# Screening of crystals that contain fluorine for a set minimum direct gap

The aim is to find, among 10 crystals that contain fluorine, one with a minimum direct gap of 5.885 eV, within 0.200 eV. Candidates are calculated one at a time with PW91 in FLEUR. The crystal structures had been relaxed with PBE before these calculations. The mean atomic mass of each candidate is already known and is listed below.

| candidate | structure | mean atomic mass (u) |
|---|---|---|
| Cs2CdF4 | I4/mmm | 64.9 |
| LiScF4 | R-3m | 21.3 |
| CsAuF2 | R-3m | 92.0 |
| CsCuF2 | R-3m | 58.6 |
| BaSrCl2F2 | Imma | 55.6 |
| Sr2NF | R-3m | 52.1 |
| MgF2 | rutile | 20.8 |
| CsAgF2 | R-3m | 69.7 |
| LuF3 | ReO3 type | 58.0 |
| LiAgF2 | Pmn2_1 | 38.2 |

Among crystals that contain fluorine, a higher mean atomic mass has mostly gone with a smaller minimum direct gap in earlier results. The search uses this as a guide.

1. The search begins with MgF2, which gives 6.858 eV.
2. LiScF4 follows, as its mean atomic mass of 21.3 u is higher and the last result was too high. The result is 5.911 eV.

The search is complete, since this crystal's result is within the tolerance.